The mean nearest-neighbour distance of GeS2 (single layer) as a function of biaxial strain in its plane

Target: a mean nearest-neighbour distance of 2.2543 Å for GeS2 (single layer), within 0.0010 Å. Setting: biaxial strain in its plane. Method: PBE in Quantum ESPRESSO 7.5. Calculations are available only at -0.8, 0, +0.8 and +1.6 %.

Run one uses 0 % and gives 2.2607 Å.

The current result is too high. It is known that stretching a crystal usually moves its atoms apart. The search therefore moves to -0.8 %, which gives 2.2544 Å. The tolerance is met, and the search ends here.